Among 11 crystals that contain magnesium, a crystal with a Debye temperature of 349.0 K within 8.0 K is sought. The candidates are calculated one after another with PET-OMat-S in UPET.

For all candidates the mean atomic mass is available beforehand, as given below.

| candidate | structure | mean atomic mass (u) |
|---|---|---|
| MgZnCd2Se4 | Imm2 | 78.80 |
| MgCdHgTe3 | P3m1 | 120.02 |
| MgAu | CsCl type | 110.64 |
| MgAl3 | Cmmm | 26.31 |
| CaMg2As2 | P-3m1 | 47.71 |
| MgCu2SnTe4 | I-4 | 97.56 |
| Mg3ZnCdTe5 | Pm | 88.87 |
| MgZn4S5 | R3m | 44.61 |
| Mg2Cd2TeSeS2 | Amm2 | 68.02 |
| Y2MgNiCu | Cmmm | 64.87 |
| Mg2MnSe3 | Immm | 56.74 |

Earlier results for crystals that contain magnesium show that those with a higher mean atomic mass mostly have a lower Debye temperature. This trend was used to guide the choice of candidates.

A value of 153.2 K is found for the first candidate, MgCdHgTe3.

This result is too low, so a crystal with a lower mean atomic mass is taken next: Mg2MnSe3, with a mean atomic mass of 56.74 u. It gives 351.7 K.

This crystal meets the target within the tolerance and is thus the one being looked for.